We wanted to find the share of Ni replaced by Pt at which NiCuIr (P3m1) had a mean nearest-neighbour distance of 2.6421 Å, give or take 0.0050 Å. For that we ran PBE in VASP. Only the settings 0, 33.3, 66.7 and 100 % are admissible for the calculations.

To begin with we ran at 100 %, and the result was 2.6520 Å. That first run, at the outermost setting, gave a value that was too high. Nothing lay past it, so we went the other way to 33.3 %, and the result was 2.6003 Å. With the target caught between the runs at 33.3 % and 100 %, the next step was 66.7 %, between them. The result was 2.6390 Å. This was close enough to 2.6421 Å, so no further runs were needed. By interpolation between the runs, the setting for exactly 2.6421 Å was about 74.6 %.